Biaxial strain in the (0001) plane as a control on the volume per atom of Zr3NbC4 (R-3m)

At which biaxial strain in the (0001) plane does the volume per atom of Zr3NbC4 (R-3m) come to 12.750 Å³, within 0.010 Å³? Calculations with PBE in VASP are used to answer this. The available settings were limited to -0.5, 0, +0.5 and +1 %.

With the setting at 0 %, the first result is 12.565 Å³. So far the result is too low, and because stretching a crystal usually gives it more volume, the search moves to +1 %. There the calculation gives 12.745 Å³. That result lies close enough to 12.750 Å³, so no further run is needed.